Finding the pressure that gives SiGe (wurtzite) the wanted width of the top valence band

At which pressure does the width of the top valence band of SiGe (wurtzite) reach 3.44 eV, within 0.02 eV? We answer this with PBEsol calculations in the unnamed plane-wave code. We pick the answer from -2, -1, 0, 0.9, 2.1, 4.5, 9 and 15 GPa, because those are the only settings we can run.

Our first run uses 0 GPa and returns 3.48 eV. Since the value is too high and one point gives no direction, we add a run at 4.5 GPa, which yields 3.67 eV. From the last two runs, a linear estimate gives about −0.95 GPa. The nearest setting we can use is −1 GPa, and it gives 3.43 eV. That is close enough to the target of 3.44 eV, and the search ends.